We want the biaxial strain in the (001) plane at which CsAuTe (Pmma) has a band gap of 1.08 eV. A deviation of up to 0.01 eV is acceptable. The calculations use AM05 in ABINIT. Before these calculations, all structures had been relaxed with PBEsol. Only the settings -3.6, -2.4, -1.2 and 0 % are open to us.

First run: at 0 %, the result is 1.13 eV.

The first run used an extreme setting. Its value is too high. Only settings on one side remain. The next run uses −1.2 %. It gives 1.08 eV.

The target was 1.08 eV. This result lies within the tolerance, so we stop after two runs.